The question addressed is which strain along [010] under uniaxial stress brings the volume per atom of GaIn3As2P2 (Cm) to 26.69 Å³, within 0.01 Å³. Answers are obtained from MACE-MPA-0 calculations carried out in MACE 0.3.16. Within this study, a crystal can be evaluated at -1, -0.5, 0, +0.5 and +1 % only.

A first calculation is made at −1 % and returns 26.53 Å³. The result up to this point is too low. Given that stretching a crystal usually gives it more volume, the setting −0.5 % is examined next. It gives 26.58 Å³.

Drawing a straight line through the two most recent points, one expects the target at roughly +0.60 %. The run at +0.5 %, the nearest available setting, gives 26.69 Å³. With this result inside the tolerance, the search is complete after three runs.

The runs described above are listed below in the order in which they were carried out.

| strain (%) | volume per atom (Å³) |
|---|---|
| −1 | 26.53 |
| −0.5 | 26.58 |
| 0.5 | 26.69 |